Which of the crystals of space group C2/m that contain selenium meets a target maximum zone-centre phonon frequency without LO shift

Here the question is which of 10 crystals of space group C2/m that contain selenium reaches a maximum zone-centre phonon frequency without LO shift of 154.1 cm⁻¹, within 4.0 cm⁻¹. We answer it by calculating one candidate after another with MACE-MPA-0 in MACE 0.3.16.

For every candidate, the mean atomic mass is available beforehand and appears in the table below.

| candidate | mean atomic mass (u) |
|---|---|
| Sn4Te2SeS | 105.1 |
| Pb4Te2SeS | 149.4 |
| Pb6SeS5 | 123.5 |
| V2TeSe | 77.1 |
| SnPb3Te2Se2 | 144.2 |
| Pb5SeS4 | 124.3 |
| Ca4SeCI2 | 63.1 |
| Ge3PbTe2Se2 | 104.8 |
| HfTi3Se8 | 79.5 |
| Ge4Te2SeS | 82.1 |

Earlier results for crystals of space group C2/m that contain selenium show that those with a higher mean atomic mass mostly have a lower maximum zone-centre phonon frequency without LO shift, and this guides the choice of the next candidate.

We begin with Sn4Te2SeS and obtain 143.3 cm⁻¹.

That is too low, so the next candidate has a lower mean atomic mass: Ge3PbTe2Se2, at 104.8 u. It gives 156.9 cm⁻¹.

This crystal is the one the search looks for, so the search ends.